This search covers 11 crystals of space group P6/mmm. The target density is 6.0 g/cm³, within 0.5 g/cm³. Candidates are calculated one after the other with PBE in VASP. The table gives the known mean atomic mass of each candidate.

| candidate | mean atomic mass (u) |
|---|---|
| KTe2C4 | 48.91 |
| HfAlB4 | 41.45 |
| Ta4IrGe | 164.78 |
| Ta3Au2AsO13 | 64.19 |
| W2Pb | 191.63 |
| Ga3H5 | 26.78 |
| Sm2RhB2 | 85.05 |
| TaNbN2 | 75.47 |
| Pd4B | 87.30 |
| TiW3 | 149.85 |
| TaAl2 | 78.30 |

For crystals of space group P6/mmm, earlier results link mean atomic mass and density. A higher mean atomic mass mostly comes with a higher density. The choice below follows this. Run 1 is for Sm2RhB2. It gives 6.8 g/cm³. Too high. So the next candidate has a lower mean atomic mass. This is TaAl2, at 78.30 u. Result: 8.0 g/cm³. TaAl2 moved the value away from the target, against the rule of thumb. The mean atomic mass alone does not decide the result. The search continues. Since the result is above the target, I picked KTe2C4, with a lower mean atomic mass of 48.91 u, and got 3.9 g/cm³. A linear estimate places the target near a mean atomic mass of 63.96 u. The next candidate is Ta3Au2AsO13 (64.19 u), the closest of those remaining, with a result of 6.3 g/cm³. This crystal is the one sought. The search ends.